Target minimum direct gap 4.7 eV, tolerance 0.1 eV, among 10 crystals that contain aluminium. Calculations one candidate at a time, PBE in Quantum ESPRESSO 7.5.

Volume per atom of each candidate, from earlier calculations:

<table>
<tr><th>candidate</th><th>structure</th><th>volume per atom (Å³)</th></tr>
<tr><td>AlAuS2</td><td>P6_3/mmc</td><td>19.9</td></tr>
<tr><td>LiAlIr4O8</td><td>F-43m</td><td>11.3</td></tr>
<tr><td>Li2AlGaO4</td><td>C2/m</td><td>8.7</td></tr>
<tr><td>AlGa2P3</td><td>Imm2</td><td>20.9</td></tr>
<tr><td>AlGaIn2S6</td><td>P-6m2</td><td>21.4</td></tr>
<tr><td>Al4InP5</td><td>R3m</td><td>21.9</td></tr>
<tr><td>Y6AlGaN8</td><td>C2/m</td><td>13.3</td></tr>
<tr><td>YAlN2</td><td>P4/mmm</td><td>12.2</td></tr>
<tr><td>AlGa3O6</td><td>R3</td><td>9.7</td></tr>
<tr><td>AlGa2SbAs2</td><td>Cm</td><td>25.6</td></tr>
</table>

Earlier results for crystals that contain aluminium show that a larger volume per atom mostly goes with a smaller minimum direct gap. This guides the choice of the next candidate. The first candidate, AlAuS2, gives 1.9 eV. A smaller volume per atom should raise the result. Candidate AlGa3O6 (9.7 Å³) gives 3.2 eV. Being below the target, this result points to a crystal with a smaller volume per atom. Li2AlGaO4, whose volume per atom is 8.7 Å³, gives 4.8 eV. That matches the target within tolerance. The search ends with this crystal.